### Finding a crystal with the wanted density of states near the Fermi level among films that contain tungsten

Our target is a density of states near the Fermi level of 0.546 states/eV per atom, within 0.010 states/eV per atom, among 11 films that contain tungsten. The density of states near the Fermi level is calculated one crystal at a time with r2SCAN in the unnamed plane-wave code. Earlier calculations give us the mean nearest-neighbour distance of every candidate, listed below.

```
candidate        crystal structure                    film  mean nearest-neighbour distance (Å)
NbW2CN2(100)                    C2                   6.1 Å                                2.076
TaWC(11-20)                   P3m1                   7.7 Å                                2.096
W3MoSi8(010)                  Cmmm                  11.8 Å                                2.543
Ta5RuW4(110)                     –  9 Å, Ru at the surface                                2.708
W3Mo2(010)                    Fmmm                   4.5 Å                                2.583
NbWCN(11-20)                  P3m1                   7.3 Å                                2.109
WMoC(001)                 P2_12_12                  18.1 Å                                2.086
MnGa2Ni4W(100)                   –   8 Å, W at the surface                                2.477
NbW2Mo3(100)                  C2/m                  14.2 Å                                2.679
Ta10CoRuW8(110)                  –  9 Å, Co at the surface                                2.690
W2MoSi4Ge2(100)               Fmm2                   6.9 Å                                2.541
```

Earlier results for films that contain tungsten show that those with a larger mean nearest-neighbour distance mostly have a higher density of states near the Fermi level. We use this to guide the choice. First up is TaWC(11-20), with a density of states near the Fermi level of 0.664 states/eV per atom. That is too high, so next we take a crystal with a smaller mean nearest-neighbour distance: NbW2CN2(100), whose mean nearest-neighbour distance is 2.076 Å. It gives 0.436 states/eV per atom. That is too low, so next we take a crystal with a larger mean nearest-neighbour distance: WMoC(001), whose mean nearest-neighbour distance is 2.086 Å. It gives 0.546 states/eV per atom. Close enough to 0.546 states/eV per atom. This crystal is the one we were after.